This search covers 11 crystals of space group Amm2. The goal is a mean nearest-neighbour distance of 2.23 Å, within 0.03 Å. Each candidate is calculated in turn with PBE in SIESTA.

Below is the mean atomic mass of each candidate, known before the search.

```
candidate,mean atomic mass (u)
CdCoB2,48.2
Mg3CdO4,31.2
Ga4SbP3,61.7
GaInP2,61.6
Cu4Au3PdSn4,118.9
BaSrHf2O6,67.8
BaSrRu2O6,52.3
HfWO5,63.2
RuW,142.5
Hf3Ti3Al2Pt,103.1
BaCaCu2O4,46.1
```

The choice of candidate relies on earlier results for crystals of space group Amm2. In those results, the mean nearest-neighbour distance is mostly larger where the mean atomic mass is higher.

First, BaCaCu2O4 is calculated. It gives 2.07 Å. This is too low. So a crystal with a higher mean atomic mass is next: HfWO5, with 63.2 u. It gives 1.92 Å. The result for HfWO5 moved away from the target, against the rule of thumb. So the mean atomic mass is not all that counts. The search goes on. Since the last value falls short of the target, a candidate with a higher mean atomic mass is chosen. Hf3Ti3Al2Pt (103.1 u) gives 2.76 Å. The linear estimate for the mean atomic mass is about 77.9 u. Of the remaining crystals, BaSrHf2O6 is closest, at 67.8 u. The value is 2.21 Å. This crystal is the one that was searched for.